The task is to find the pressure at which Co2PdRuSi8 (Pmmm) has a density of 5.505 g/cm³, within 0.020 g/cm³. The runs use PET-OMat-S in UPET 0.3.1. At settings other than 0, 4, 8, 12 and 16 GPa, no runs are possible.

A first calculation at 0 GPa yields 5.357 g/cm³. The value so far is too low. Since pressure raises the density, the next setting is 4 GPa, which gives 5.499 g/cm³. The search therefore ends here, after two runs, with a result close enough to 5.505 g/cm³.